You vary the biaxial strain in the (10-10) plane for Cr2AlC (P6_3/mmc) until its in-plane stress comes to 6.96 GPa within 0.80 GPa. The calculations run in UPET 0.3.1 with PET-OMat-S. For this task, you pick your runs from -2, -1, +1 and +2 % and from nothing else.

At -2 %, the first calculation yields -8.29 GPa.
The current value is too low. From physics we know that more stretching needs more tensile stress, so +1 % is the sensible next choice. It yields 3.83 GPa.
Drawing a straight line through the last two results puts the target near +1.8 %. The run at +2 %, the nearest setting, gives 7.18 GPa.
The value is within the tolerance, and the search ends after three runs.